**Search over biaxial strain in the (100) plane for a target volume per atom of Sr2CaTi2O7 (I4mm)**

This section determines the biaxial strain in the (100) plane for which Sr2CaTi2O7 (I4mm) has a volume per atom of 12.835 Å³, with a tolerance of 0.020 Å³. The calculations were done with LAMMPS 22 Jul 2025 at the rigid-ion Morse level. Only the settings 0, +0.75, +1.5 and +2.25 % can be run.

At +2.25 %, the calculated value is 13.071 Å³. Given that the present value is too high and that stretching a crystal usually gives it more volume, the appropriate next setting is +1.5 %. It gives 12.956 Å³.

A straight line through the last two runs reaches the target at about +0.71 %. The nearest available setting is +0.75 %, which gives 12.844 Å³. The result is within the tolerance, so no further runs are needed. Total: three runs.